The question is at which biaxial strain in the (0001) plane the mean nearest-neighbour distance of BN (P-6m2) reaches 1.462 Å, to within 0.002 Å. Calculations with tblite at the GFN1-xTB level are used to answer it. Calculations are, however, available only at 0, +1, +2 and +3 %, so the answer must be drawn from these settings alone.

A first calculation at 0 % produces 1.446 Å.

It is known that stretching a crystal usually moves its atoms apart. As the result obtained so far is too low, the search moves accordingly to +1 %, where the value is 1.461 Å. With the target met to within the tolerance, nothing further is required.